### A screen of crystals of space group C222 for a chosen mean nearest-neighbour distance

Which of 9 crystals of space group C222 has a mean nearest-neighbour distance of 2.556 Å, within 0.020 Å? We calculate the mean nearest-neighbour distance with PBE in GPAW, one candidate at a time.

The table below gives the mean atomic mass of all candidates. These values are known beforehand.

\begin{tabular}{lr}
\hline
candidate & mean atomic mass (u) \\
\hline
ZrHfTi2O8 & 41 \\
AuPtSn8 & 134 \\
TaW2Si6 & 80 \\
HfTi2VSi8 & 46 \\
Cr2MoSi6 & 41 \\
AuBi8Sb & 199 \\
Zr2CrSi6 & 45 \\
MgZn4CdSe2S4 & 57 \\
In8NiAu & 117 \\
\hline
\end{tabular}

We use a trend from earlier results. In crystals of space group C222, the mean nearest-neighbour distance is mostly larger when the mean atomic mass is higher.

1. For In8NiAu, the first candidate, the mean nearest-neighbour distance is 2.735 Å.
2. Too high. We move to a lower mean atomic mass and pick TaW2Si6, whose mean atomic mass is 80 u. This gives 2.563 Å.

The result is within the tolerance of the target. We have found the crystal.